**Setting strain along [0001] under uniaxial stress to reach a chosen density in Ta6AsP5 (P-62m)**

The density of Ta6AsP5 (P-62m) is to be brought to 11.54 g/cm³, within 0.01 g/cm³, by adjusting the strain along [0001] under uniaxial stress. All runs use PBEsol in VASP. Calculations are available only at the following settings: 0, +1, +2 and +3 %.

Starting at 0 %, the value obtained is 11.62 g/cm³. At this stage the result is too high. It is known that stretching a crystal usually lowers its density. The search therefore moves to +1 %, where the value is 11.60 g/cm³. The last step went in the right direction but not far enough, so +3 % is tried next. It gives 11.54 g/cm³. With this result inside the tolerance, the search stops.